### Si4Ge5Sn (Imm2): share of Ge replaced by C required for a target lattice parameter b

Aim: find the share of Ge replaced by C at which Si4Ge5Sn (Imm2) has a lattice parameter b of 19.9600 Å, within 0.2000 Å. Calculations with PET-OMAD-S in UPET. The calculations can be done at 0, 40, 60, 80 and 100 % and at no other settings.

Run 1, at 40 %, gives 18.4516 Å.

The value is below the target, and the direction is not yet known. Second run at 80 % gives 16.7150 Å.

From a linear estimate through the last two points, the target lies at about 5 %. The nearest setting available is 0 %, which gives 19.9766 Å.

That meets the target 19.9600 Å within tolerance. Search stopped after three runs.